# Determination of the share of N replaced by C at which ZrHfN2 (P-6m2) attains a prescribed lattice parameter c

The share of N replaced by C at which the lattice parameter c of ZrHfN2 (P-6m2) reaches 5.4267 Å, within 0.0005 Å, is determined from calculations with PBEsol in the unnamed code. Only the settings 0, 5.56, 12.5 and 25 % could be sampled in the runs.

The search is started at 25 %, which yields 5.4474 Å. With the first run placed at the extreme setting and its value too high, all remaining candidates lay on one side. Of these, 5.56 % was calculated next and yielded 5.4258 Å. A setting between 5.56 % and 25 % is required, since the target lies between their results. At 12.5 %, 5.4270 Å is obtained. This is within the tolerance of the target, 5.4267 Å, and the search was ended after three runs.